The aim is to find the biaxial strain in the (001) plane at which the volume per atom of Sc3InN4 (Pm-3m) reaches 11.88 Å³, within 0.02 Å³. This is determined by a series of PBEsol calculations in VASP. Calculations are available only at the following settings: -1, 0, +1 and +2 %.

The first run, at 0 %, gives 11.57 Å³.

The result up to this point is too low. Given that stretching a crystal usually gives it more volume, the setting +2 % is examined next. It gives 11.89 Å³.

This agrees with the target of 11.88 Å³ within the tolerance, and the search ends after two runs.